To find a crystal among 8 films that contain aluminium whose work function equals 4.50 eV within 0.04 eV, we calculated the work function candidate by candidate using PBEsol in GPAW. The following table gives, for each candidate, the mean nearest-neighbour distance known from earlier calculations.

| candidate | crystal structure | film | mean nearest-neighbour distance (Å) |
|---|---|---|---|
| Sc2ZnAl(110) | Heusler | 9.4 Å | 2.8488 |
| NaAlSi(100) | P4/nmm | 6.2 Å | 2.7058 |
| Al5Cu3Ag2(010) | C2/m | 4.1 Å | 2.5355 |
| TiTaAl4(010) | Amm2 | 3.9 Å | 2.7341 |
| YAl(110) | CsCl type | 10.1 Å | 3.0652 |
| AlCu3(100) | Pmmn | 8.3 Å | 2.5415 |
| Al3NiCu(11-20) | P3m1 | 6.1 Å | 2.4146 |
| Al2CoRu(110) | P4/mmm | 10.3 Å | 2.4746 |

Earlier results for films that contain aluminium show that those with a larger mean nearest-neighbour distance mostly have a smaller work function, and this trend guided the choice among the candidates.

The initial calculation, for Al3NiCu(11-20), gives 4.65 eV.

As the value lies above the target, the search continued with Al5Cu3Ag2(010), which has a larger mean nearest-neighbour distance of 2.5355 Å and gives 4.52 eV.

With agreement within the tolerance, this crystal is the one sought, found after two runs.